For Ba2BiSbO6 (R-3), the biaxial strain in the (0001) plane is sought at which an in-plane stress of 1.014 GPa is obtained, with a tolerance of 0.200 GPa. All runs were carried out with PET-MAD-S 1.6 in UPET 0.3.1. Runs can be carried out at -1, -0.5, +0.5 and +1 % and at no other settings.

The search is started at −0.5 %, which yields −1.076 GPa. The last value was found to be too low. This points to the side of +1 %, because more stretching needs more tensile stress, and a value of 2.183 GPa was obtained with that setting.

Assuming a linear dependence between the last two points, the target would be reached at about +0.46 %. At +0.5 %, the nearest setting available, 1.080 GPa is obtained. The target value, 1.014 GPa, is thus reached within the tolerance, and the search was stopped.